This search uses r2SCAN in GPAW to find the biaxial strain in the (0001) plane at which ZnCd2HgS4 (P3m1) reaches a density of 5.40 g/cm³ within 0.01 g/cm³. The calculations can only be run at the following settings: -1.6, -0.8, 0, +0.8 and +1.6 %.

A first run at 0 % returns 5.35 g/cm³. The result so far is too low. Since stretching a crystal usually lowers its density, the next setting should lie on the side that corrects this, so we ran -0.8 %, which gave 5.40 g/cm³. At -0.8 % we get 5.40 g/cm³, close enough to 5.40 g/cm³, so the search ends after two runs.